**Picking from crystals of space group P-3m1 a crystal with the right band gap**

To find a crystal with a band gap of 2.4 eV (within 0.1 eV) among 9 crystals of space group P-3m1, I ran PBE0 calculations in VASP, one candidate after another. Bear in mind that the structures were relaxed with a different method, rev-vdW-DF2, before these runs. We already have the mean atomic mass for all of them, as listed here.

```
candidate    mean atomic mass (u)
Sc2Ge2S5                    43.94
Sc2Ge2Se5                   70.00
Sc4GeTe7                    95.47
Sc4PbTe7                   106.69
Sc2Ge2O5                    35.02
Ge2Sb2Te5                  114.09
Sc2Ge2Se3S2                 59.58
Sc4CdTe7                    98.79
GeBi4Te7                   150.15
```

For crystals of space group P-3m1, previous results suggest that where the mean atomic mass is higher, the band gap is mostly smaller. I let that guide the search.

The first candidate was Sc4CdTe7, with a band gap of 1.5 eV. The value falls short, which calls for a lower mean atomic mass. Sc2Ge2O5, with 35.02 u, gave 2.4 eV. This crystal fits the target, so no further candidates needed checking.